Which of 13 crystals that contain zinc has a Debye temperature of 167.3 K, within 10.0 K? I worked through them one at a time with SevenNet-l3i5+D3(BJ) calculations in SevenNet.

Here is the mean nearest-neighbour distance for each candidate, taken from earlier calculations:

| candidate | structure | mean nearest-neighbour distance (Å) |
|---|---|---|
| MgZnCdO3 | P2_1/m | 2.1444 |
| ZnHg5S6 | Pm | 2.4800 |
| Mg3ZnF8 | Immm | 2.0005 |
| HfZn2PbO6 | R3 | 2.0349 |
| ZnGeN2 | R3m | 1.8799 |
| ZnHgS2 | P3m1 | 2.3947 |
| Mg4ZnCdTe6 | Cm | 2.7398 |
| Na2HfZnO4 | C2/m | 2.1725 |
| Mg3Zn2CdSe3S3 | P31m | 2.4197 |
| MgZnGe2O6 | Pmc2_1 | 1.9303 |
| Zn4SiSnO8 | I-4 | 1.8468 |
| ZnO | rock salt | 2.1515 |
| Mg2Zn6TeSeS6 | Cm | 2.3827 |

I chose the next candidate using a trend from earlier results: for crystals that contain zinc, a larger mean nearest-neighbour distance mostly means a lower Debye temperature.

1. I began with HfZn2PbO6. Its Debye temperature comes out at 377.1 K.
2. With the value too high, the next candidate is Mg2Zn6TeSeS6, with a larger mean nearest-neighbour distance (2.3827 Å). It yields 271.9 K.
3. The straight line through the last two points hits the target around a mean nearest-neighbour distance of 2.7285 Å. Mg4ZnCdTe6 is closest among the rest, with 2.7398 Å, and gives 169.9 K.

So this is the crystal I was looking for.